The task is to pick, from 13 crystals of space group I-4m2 that contain phosphorus, a crystal whose Debye temperature is 356.51 K, within 9.00 K. The Debye temperature is computed with PBEsol in the unnamed code, one candidate after another. As a guide, the mean atomic mass of all candidates is listed here.

```
candidate,mean atomic mass (u)
AlGa4P5,46
AlGa2In2P5,55
In3SbP2,88
Ga2CuPSe2,65
GaIn2As2P,80
In5As2P3,82
Al2InAs2P,58
AlGaSbP,62
In2CuPSe2,80
GaIn2Sb2P,96
In5Sb2P3,91
Al5As2P3,38
AlGa2P3,43
```

Among crystals of space group I-4m2 that contain phosphorus, the earlier results show a trend: a higher mean atomic mass mostly comes with a lower Debye temperature. This tells us where to look.

1. For the first calculation I took In2CuPSe2. The result is 247.61 K.
2. This is too low. Going to a lower mean atomic mass leads to Al2InAs2P, at 58 u, which gives 341.83 K.
3. Fitting a straight line to the last two results suggests a mean atomic mass of about 55 u. Among the remaining candidates, AlGa2In2P5 (55 u) is nearest, and it gives 373.39 K.

So the search stops here without a hit. From what we have computed and the rule we followed, the mean atomic mass of the wanted crystal should lie between 55 u and 58 u. None of the remaining untried candidates lies there, and the nearest value we found was 341.83 K, for Al2InAs2P.